# Tuning the lattice parameter a of WMoO6 (I4/mmm) by pressure

This search determines the pressure that gives WMoO6 (I4/mmm) a lattice parameter a of 5.370 Å within 0.003 Å. Each run is a PBEsol calculation in Quantum ESPRESSO 7.5. No runs can be made at settings other than 0, 2.5, 5 and 7.5 GPa.

Starting at 5 GPa, the result is 5.334 Å. The last result is too low. Given that pressure usually shortens the lattice parameters, the search moves to 2.5 GPa. This setting yields 5.351 Å. The linear estimate from the last two runs is about -0.3 GPa. The closest setting that can be run is 0 GPa, and it gives 5.369 Å. With this result the target of 5.370 Å is met within the tolerance, after three runs in total.